Goal: find the share of Mg replaced by Be at which the lattice parameter a of Mg2C (antifluorite) reaches 4.9364 Å, within 0.0600 Å. Calculations with HSE06 in the unnamed plane-wave code answer this. Runs are possible only at 0, 25, 50, 87.5 and 100 %.

Run one is at 25 % and gives 5.1960 Å. Too high. With one point the direction is unknown, so the next run is at 87.5 %, giving 4.4758 Å.

Drawing a straight line through the last two results puts the target near 48 %. Next run at 50 %, the nearest available, gives 4.9065 Å. Target reached within the tolerance after three runs, so no further runs are needed.